### Reaching a wanted strain normal to the plane in Mo5SiB2 (I4/mcm) by adjusting the biaxial strain in the (001) plane

Using MACE-MPA-0 in MACE 0.3.16, we search for the biaxial strain in the (001) plane at which the strain normal to the plane of Mo5SiB2 (I4/mcm) equals -2.38 % to within 0.30 %. The calculations, however, can be carried out only at -2.4, -1.2, +1.2 and +2.4 %, so any answer has to come from among these settings.

The first run, at -2.4 %, gives 2.78 %.

So far the result is too high. Physics tells us that a crystal that is stretched in a plane usually gets thinner across it, and following that hint we move to +1.2 %, where the value comes out at -1.32 %.

By a linear estimate from the last two runs, the target should lie at about +2.1 %. The run at +2.4 %, the nearest setting available, gives -2.56 %.

That falls within the tolerance, so no further runs are needed, and the search is complete after three runs.